Which of the crystals that contain caesium has the wanted minimum direct gap?

Using VASP 6.6.1 with HSEsol, candidates from 14 crystals that contain caesium are calculated one by one until the minimum direct gap matches 3.650 eV within 0.100 eV. Before these calculations, the structures had been relaxed with another method, PBEsol. The following table gives the mean atomic mass, which is known in advance for all candidates:

| candidate | mean atomic mass (u) |
|---|---|
| CsTlF2 (P4/mmm) | 94 |
| Cs2NiF6 (Fm-3m) | 49 |
| CsKPtF6 (F-43m) | 53 |
| CsKSe (half-Heusler) | 84 |
| Cs4HfTiCl12 (R-3m) | 66 |
| Cs4NiPdSb4 (C2/m) | 118 |
| Cs2TiBr2Cl4 (Imm2) | 68 |
| Cs6CuAuO2 (P-6m2) | 109 |
| CsNa2CuS2 (P4mm) | 51 |
| CsGeBr3 (R3m) | 89 |
| Cs4TiSnCl12 (P4/mmm) | 62 |
| Cs2PtC2 (P-3m1) | 97 |
| Cs2PdF6 (Fm-3m) | 54 |
| CsNa2CuTe2 (P4mm) | 83 |

Earlier results for crystals that contain caesium show that those with a higher mean atomic mass mostly have a smaller minimum direct gap, and this guides the choice. We start with Cs4NiPdSb4. Its minimum direct gap comes out as 1.382 eV. The result is too low, so the search moves to a lower mean atomic mass. For CsNa2CuTe2, with 83 u, the value is 1.337 eV. Against the rule of thumb, CsNa2CuTe2 takes the result further from the target. Clearly mean atomic mass is not the only factor, and the search continues. Since the result is too low, we pick a crystal with a lower mean atomic mass, namely Cs2NiF6 (49 u), and get 4.478 eV. The result is too high, so the search moves to a higher mean atomic mass. For Cs4TiSnCl12, with 62 u, the value is 3.677 eV. Here the search ends, since this is the crystal we wanted.